**Finding the strain along [100] under uniaxial stress that gives TiAlCoPt (Pmmm) a chosen density of states near the Fermi level**

We seek the strain along [100] under uniaxial stress at which TiAlCoPt (Pmmm) has a density of states near the Fermi level of 0.98 states/eV per atom, to within 0.01 states/eV per atom, and determine it with PBEsol calculations in Quantum ESPRESSO 7.5. We are restricted to the settings -2, -1, 0, +1 and +2 %, since these are the only ones for which calculations can be run.

The search starts at 0 %, where the calculation gives 0.86 states/eV per atom. That lies below the target, but from one point we cannot yet tell the direction. A second run at -1 % gives 0.92 states/eV per atom. Drawing a straight line through the last two results, we expect the target at about -2.0 %. The closest setting we can use is -2 %. It gives 0.98 states/eV per atom. This is close enough to the target, and no further run is needed.